We searched 10 crystals that contain fluorine for a maximum zone-centre phonon frequency without LO shift of 419 cm⁻¹ (within 10 cm⁻¹). The maximum zone-centre phonon frequency without LO shift of each candidate was computed in turn with PBEsol in GPAW 26.7.0. Earlier calculations give the mean nearest-neighbour distance for every candidate, as summarised in the following table.

```
candidate           mean nearest-neighbour distance (Å)
CsAgF2 (P4/mmm)                                   2.713
CsNaF2 (R-3m)                                     2.573
Cs2NaBiF6 (P4/mmm)                                2.391
Rb2VF6 (Fm-3m)                                    2.113
MgFeF4 (Cmmm)                                     1.998
AgF (CsCl type)                                   2.561
ZnF2 (rutile)                                     2.027
CaCoF4 (Cmmm)                                     2.060
Cs2NaNiF6 (Fm-3m)                                 2.179
ZnCdH2F2 (Cmmm)                                   1.890
```

Among crystals that contain fluorine, a larger mean nearest-neighbour distance has mostly gone together with a lower maximum zone-centre phonon frequency without LO shift in earlier results. This trend guides which candidate we try next. The first candidate is MgFeF4, with a maximum zone-centre phonon frequency without LO shift of 509 cm⁻¹. The value lies above the target, so we move to CaCoF4, whose larger mean nearest-neighbour distance of 2.060 Å should help. It gives 479 cm⁻¹. The last two results, joined by a straight line, suggest a mean nearest-neighbour distance of about 2.184 Å. Among the remaining crystals, Cs2NaNiF6 with 2.179 Å is closest. Its result is 470 cm⁻¹. To bring the result down, we pick a crystal with a larger mean nearest-neighbour distance, namely Cs2NaBiF6 (2.391 Å), and obtain 421 cm⁻¹. This is within the tolerance of the target value, so this crystal is the one we were looking for, found after four runs.